### Screening crystals of space group Cm that contain selenium for a target minimum direct gap

We search 12 crystals of space group Cm that contain selenium for a minimum direct gap of 1.2 eV, within 0.1 eV, running r2SCAN in VASP on a single candidate at each step. From earlier calculations, the formation energy of every candidate is already known:

```
candidate,formation energy (eV/atom)
MgZn2Te2Se,-0.800
Ga2Se2S,-0.726
Mg5SeS4,-1.613
ZnPb3Se2S2,-0.591
Cd4Te3Se,-0.597
Ge6Te5Se,-0.052
Mg2SeS,-1.562
Ag2HgSiTe3Se,-0.178
In2Se2S,-0.688
Al2Se2S,-1.078
Sc2Sn2Se5,-1.198
Mg2Cd6Se5S3,-0.953
```

Earlier results for crystals of space group Cm that contain selenium show that those with a higher formation energy mostly have a smaller minimum direct gap. This guides the choice of the next candidate. The first candidate is Mg2Cd6Se5S3, with a minimum direct gap of 1.5 eV. This is too high, so the next candidate has a higher formation energy: MgZn2Te2Se, at -0.800 eV/atom. It gives 1.5 eV. Since the value is too high, the next choice is In2Se2S, with a higher formation energy of -0.688 eV/atom. The calculation returns 0.7 eV. A linear estimate from the last two results points to a formation energy near -0.758 eV/atom. The closest remaining candidate is Ga2Se2S, at -0.726 eV/atom, and it yields 1.2 eV. With this result, the crystal matches the target, and the search finishes.